The aim is to locate the biaxial strain in the (0001) plane for which ZnSe (wurtzite) has a band gap of 1.275 eV, accurate to 0.002 eV, and VASP calculations at the PBEsol level serve this purpose. Only the settings -1, 0, +1 and +2 % are accessible to the calculations, which restricts the comparison to these points.

Starting at +2 %, one obtains 1.162 eV. A value that is too low at the very end of the range leaves only the settings on one side to be tried, and the search accordingly moved to +1 %, where the result was 1.258 eV. Continuing in the same direction, the next run at −1 % returns 1.279 eV. The values at −1 % and +1 % fall on either side of the target, which leads to a calculation at 0 % between them, with the result 1.275 eV. This lies within the tolerance, and the search ended there.

Taken together, these calculations are summarized below in the order in which they were made.

| strain (%) | band gap (eV) |
|---|---|
| 2 | 1.162 |
| 1 | 1.258 |
| −1 | 1.279 |
| 0 | 1.275 |